This part looks for the biaxial strain in the (001) plane that gives SrZrO3 (I4/mcm) an in-plane stress of 6.50 GPa, within 0.70 GPa. All runs use PBEsol in VASP. Calculations are only available at the following settings: -2.4, -1.2, +1.2 and +2.4 %.

To begin with, we calculate at +1.2 % and get 3.37 GPa.

So far the result is too low. We know that more stretching needs more tensile stress, and that points the search toward +2.4 %. The run with +2.4 % gave 6.46 GPa. With that, the result is within the tolerance and the search is done.